## Setting the mean nearest-neighbour distance of HfPtTe2Se2 (single layer) with the biaxial strain in its plane: a worked example

In this example we search for a value of the biaxial strain in its plane. At that value, the mean nearest-neighbour distance of HfPtTe2Se2 (single layer) should be 2.5711 Å, give or take 0.0004 Å. We use LDA in GPAW 26.7.0 for every run. Keep in mind that only a few settings are available. They are -1.5, -0.75, 0, +0.75 and +1.5 %.

Our starting point is +0.75 %. There the calculation gives 2.5774 Å. The current value is too high. Here the physics helps, since stretching a crystal usually moves its atoms apart. The next setting is therefore -0.75 %. It gives 2.5723 Å. We are getting closer. To reach the target, we go further, to -1.5 %. This yields 2.5713 Å. This result is within the tolerance. No more runs are needed.